This search looks for an electron affinity of 3.18 eV, within 0.07 eV, among 12 films that contain aluminium. Each candidate is calculated in turn, using LDA in GPAW. Earlier calculations provide the band gap for all candidates, as listed here.

| candidate | crystal structure | film | band gap (eV) |
|---|---|---|---|
| AlGa4As5(010) | Cm | 4.0 Å | 1.56 |
| Al2CO(11-20) | P-6m2 | 6.9 Å | 2.34 |
| AlIn2SbAs2(100) | Imm2 | 8.5 Å | 0.85 |
| AlInAsP(11-20) | R3m | 4.0 Å | 1.79 |
| AlIn3As4(010) | Cm | 8.4 Å | 1.05 |
| NbAlO4(010) | Cmmm | 12.9 Å | 1.53 |
| Al2SbAs(11-20) | R3m | 14.6 Å | 0.45 |
| Al2InSb2As(100) | I-4m2 | 8.6 Å | 0.58 |
| Ga3AlAs4(010) | Cm | 6.0 Å | 0.80 |
| AlGaO3(001) | C2/m | 11.0 Å | 1.53 |
| AlAs(11-20) | wurtzite | 18.0 Å | 1.41 |
| InAlN2(110) | I-42d | 8.2 Å | 0.97 |

In earlier results for films that contain aluminium, the band gap and the electron affinity mostly move in opposite directions. A larger band gap points to a smaller electron affinity. This guides the search.

First candidate: NbAlO4(010). Result: 5.81 eV.

Too high. We pick a candidate with a larger band gap, Al2CO(11-20) (2.34 eV). The result is 3.13 eV.

This crystal meets the target of 3.18 eV. The search ends here.